Which biaxial strain in its plane gives ZrNCl (single layer) a minimum direct gap of 1.578 eV, to within 0.020 eV? Calculations with PBEsol in VASP are used to find out. Consider only -2.4, -1.2, 0, +1.2 and +2.4 %, since runs at any other setting are not possible here.

We begin at 0 % and obtain 1.789 eV. Too high. To learn which way to move, a second run follows at +1.2 %, giving 1.680 eV. Drawing a straight line through the last two results puts the target near +2.3 %. The closest setting available is +2.4 %. It gives 1.577 eV. The result is within the tolerance of the target value, so no further run is needed. The search took three runs.